**Finding a crystal with a given band gap among crystals of space group P6_3mc**

I wanted to find which of 8 crystals of space group P6_3mc has a band gap of 0.717 eV, within 0.030 eV, calculating the band gap for one candidate at a time with PBE+D3(BJ) in GPAW. The crystal structures were relaxed beforehand with PBEsol.

The candidates and their known mean atomic mass are as follows.

\begin{tabular}{lr}
\hline
candidate & mean atomic mass (u) \\
\hline
NaSnP & 57.6 \\
NaZnP & 39.8 \\
NaHgP & 84.9 \\
NaMgP & 26.1 \\
MgZn4O5 & 36.6 \\
NaCdP & 55.5 \\
KMgSb & 61.7 \\
SnC & 65.4 \\
\hline
\end{tabular}

To choose among the candidates, I rely on earlier results for crystals of space group P6_3mc, which show that those with a higher mean atomic mass mostly have a smaller band gap.

I began with NaMgP, whose band gap I calculated as 0.872 eV. The result is above the target. Next came MgZn4O5, with a higher mean atomic mass of 36.6 u, which gave 1.094 eV. The result for MgZn4O5 moved away from the target, against the rule of thumb, so mean atomic mass alone does not settle the matter. I continued the search. Since the value exceeds the target, I took NaCdP, whose mean atomic mass is higher at 55.5 u. The result was 0.193 eV. From a straight line through the last two results, the target lies at a mean atomic mass of about 44.5 u. The run for NaZnP, the nearest remaining candidate at 39.8 u, gave 0.704 eV. That matches the target of 0.717 eV within the tolerance, so this is the crystal I was after.